Crystals that contain aluminium screened for a target band gap

A crystal with a band gap of 2.235 eV (tolerance 0.070 eV) is sought among 8 crystals that contain aluminium. Each candidate is calculated in turn, using PBEsol+D3(BJ) in SIESTA 5.4.2. Prior to these calculations, all structures had been relaxed with PBEsol. The mean atomic mass, already known, is listed for each candidate:

| candidate | mean atomic mass (u) |
|---|---|
| AlInB6N8 (Cm) | 19.9 |
| AlGa6InN8 (Cm) | 42.0 |
| Al3Ga2InAs6 (P1) | 65.4 |
| AlB3N4 (Pm) | 14.4 |
| Al2SbP (R3m) | 51.7 |
| AlInO3 (P6_3/mmc) | 38.0 |
| AlGa2InP4 (Pm) | 50.6 |
| Al2GaIn2As5 (R3m) | 72.8 |

In earlier results for crystals that contain aluminium, the band gap is mostly smaller where the mean atomic mass is higher. This was taken as a guide for the search among crystals that contain aluminium.

First run, Al3Ga2InAs6: band gap 1.081 eV.

To raise the value, AlInO3 is calculated (mean atomic mass 38.0 u, lower): 2.257 eV.

This crystal is the one sought, and the search ends here.